The ionisation energy of films that contain aluminium: a targeted search

The question addressed here is which of 13 films that contain aluminium has an ionisation energy of 7.29 eV, within 0.07 eV. The ionisation energy is calculated with LDA in Quantum ESPRESSO, one candidate at a time. The following table lists the band gap of the candidates, taken from earlier calculations.

| candidate | crystal structure | film | band gap (eV) |
|---|---|---|---|
| Al5SbAs3P(11-20) | R3m | 4.0 Å | 1.8 |
| Al2PN(11-20) | P3m1 | 6.9 Å | 1.5 |
| Al2GaInO6(10-10) | P-3m1 | 5.4 Å | 1.8 |
| TaAlO4(100) | I-4m2 | 7.6 Å | 3.1 |
| Li3AlGa2O6(100) | C2/m | 12.9 Å | 2.2 |
| Al3BAs4(11-20) | R3m | 9.6 Å | 0.5 |
| AlInSbN(11-20) | R3m | 3.8 Å | 1.5 |
| Ga3AlN4(010) | Cm | 6.3 Å | 2.2 |
| YScAlN3(11-20) | P3m1 | 9.5 Å | 0.9 |
| Al2Ga3As2P3(11-20) | R3m | 5.8 Å | 0.2 |
| Al2In2As3P(010) | Cm | 8.2 Å | 1.2 |
| Al2Ga3P5(010) | Cm | 3.8 Å | 1.9 |
| ScAlO3(11-20) | R3c | 5.0 Å | 4.0 |

For films that contain aluminium, earlier results indicate that the ionisation energy is mostly higher where the band gap is larger. The choice of the next candidate follows this.

1. A first calculation for Ga3AlN4(010) yields 6.12 eV.
2. Since the value is too low, a candidate with a larger band gap follows, namely TaAlO4(100) with 3.1 eV. The calculation gives 7.27 eV.

The result matches the target of 7.29 eV, so this is the crystal that was looked for.